The target is an effective electron mass of 0.774 mₑ, within 0.020 mₑ. The candidates are 10 crystals that contain lead. They are calculated one after the other with r2SCAN+rVV10 in VASP 6.6.1.

Below are the candidates with their band gap, taken from earlier calculations.

```json
[
  {"candidate": "CdPbTeSe", "structure": "P3m1", "band gap (eV)": 0.905},
  {"candidate": "MgPbS2", "structure": "R3m", "band gap (eV)": 1.435},
  {"candidate": "Pb4Bi4Te5Se5", "structure": "Pm", "band gap (eV)": 0.851},
  {"candidate": "CdPbSeS", "structure": "R3m", "band gap (eV)": 0.980},
  {"candidate": "PbPTe3", "structure": "R-3", "band gap (eV)": 1.124},
  {"candidate": "ZrTiPb2O6", "structure": "Fm-3m", "band gap (eV)": 2.755},
  {"candidate": "SrPbO2", "structure": "Pmc2_1", "band gap (eV)": 1.677},
  {"candidate": "MgCdPb2O4", "structure": "I4mm", "band gap (eV)": 0.562},
  {"candidate": "SrZr2PbO6", "structure": "P4/mmm", "band gap (eV)": 3.560},
  {"candidate": "Pb4TeSe3", "structure": "P4mm", "band gap (eV)": 0.386}
]
```

For crystals that contain lead, band gap and effective electron mass mostly rise together in earlier results. A larger band gap thus points to a larger effective electron mass. This rule is limited to crystals that contain lead.

For the first candidate, Pb4Bi4Te5Se5, the effective electron mass is 0.221 mₑ. Since the result is too low, the next choice is SrZr2PbO6, with a larger band gap of 3.560 eV. The calculation gives 0.817 mₑ. The result is above the target, so we pick a crystal with a smaller band gap. This is ZrTiPb2O6, with 2.755 eV. It yields 0.772 mₑ. Its result lies within the tolerance of the target value, 0.774 mₑ. This crystal is the one sought.